The strain normal to the plane of NaLiMn4S8 (F-43m) is to be brought to -0.616 %, within 0.100 %, by varying the biaxial strain in the (110) plane. Each run is a PBEsol calculation in VASP. Only the settings -1, -0.5, +0.5 and +1 % are available for runs.

The first run, at -0.5 %, gives 0.623 %. +1 % is chosen next, because the value is too high and a crystal that is stretched in a plane usually gets thinner across it. It gives -1.192 %. The last two runs give a linear estimate of about +0.52 %. At +0.5 %, the nearest available setting, the result is -0.600 %. The target -0.616 % is met within the tolerance, and the search ends.